We look for a crystal among 14 crystals of space group P-6m2 whose density is 7.773 g/cm³, to within 0.300 g/cm³. Each candidate is calculated separately with SevenNet-0, using SevenNet 0.13.0.

Before the search, the mean atomic mass of each candidate is available. The values are these:

```
candidate  mean atomic mass (u)
TaNb3N4                    64.5
KSrGeO3F                   38.0
W4MoN5                     90.1
Fe2TeSe                    79.6
Ti4TeS3                    51.9
KSrCO3F                    29.4
Mn3Al3Co2                  45.5
KSrSiO3F                   31.7
NbMoSiC                    57.2
MnZnAl9W                   45.6
Co2CuAg                    72.3
BeGa2P2S                   40.4
AlCo2Ag                    63.2
ZrTi3N4                    36.4
```

Earlier results for crystals of space group P-6m2 show that those with a higher mean atomic mass mostly have a higher density. This guides the choice of the next candidate.

1. The first calculation, for KSrGeO3F, gives 3.156 g/cm³.
2. Since we are below the target, we move to a higher mean atomic mass. TaNb3N4, at 64.5 u, gives 9.832 g/cm³.
3. Linear estimate from the last two points: a mean atomic mass of about 56.3 u. The closest remaining candidate is NbMoSiC, at 57.2 u, and it yields 7.008 g/cm³.
4. The last two results, on a straight line, point to a mean atomic mass of roughly 59.2 u. Among those left, AlCo2Ag is closest (63.2 u). Result: 7.855 g/cm³.

The search is complete: this is the crystal we were after, found after four runs.